To find a crystal among 12 crystals that contain silicon with a mean nearest-neighbour distance of 2.193 Å to within 0.030 Å, sequential SevenNet-0 calculations were carried out in SevenNet 0.13.0. The mean atomic mass, already known for every candidate, is listed in the following table.

\begin{tabular}{lrr}
\hline
candidate & structure & mean atomic mass (u) \\
\hline
Si6GeCO16 & P-4 & 21.2 \\
SiSn & Ama2 & 73.4 \\
La3Si2N3O4 & I-4m2 & 48.2 \\
PdPt3Si4 & Pm & 100.5 \\
Si6GeSnO16 & C2/m & 25.7 \\
SiGeO4 & Pmn2\_1 & 27.5 \\
SiGeSnO6 & P2 & 35.0 \\
TiSiC2 & Pmc2\_1 & 25.0 \\
Co3PdSi2Ge2 & Pm & 60.6 \\
Ba3SiS & Pm-3m & 94.4 \\
CoNiSiGe & Pmn2\_1 & 54.6 \\
ZrSi4Ge4SnC2 & Pmm2 & 53.1 \\
\hline
\end{tabular}

For crystals that contain silicon, earlier results indicated that the mean nearest-neighbour distance was mostly larger when the mean atomic mass was higher. The choice of candidates followed this trend. The calculation for SiGeSnO6, the first candidate, yielded 1.700 Å. The value lay below the target, and the search moved to a higher mean atomic mass. The candidate Co3PdSi2Ge2, with a mean atomic mass of 60.6 u, gave 2.336 Å. A linear estimate from the last two results indicated a mean atomic mass of about 54.8 u. The nearest remaining candidate, CoNiSiGe (54.6 u), yielded 2.331 Å. The result exceeded the target, so a candidate with a lower mean atomic mass was calculated next. For La3Si2N3O4, with 48.2 u, the result was 2.106 Å. From a straight line through the two latest results, the target was expected near a mean atomic mass of 50.7 u. We therefore calculated ZrSi4Ge4SnC2, with 53.1 u, and obtained 2.208 Å. The candidate ZrSi4Ge4SnC2 met the target of 2.193 Å with 2.208 Å, after five runs.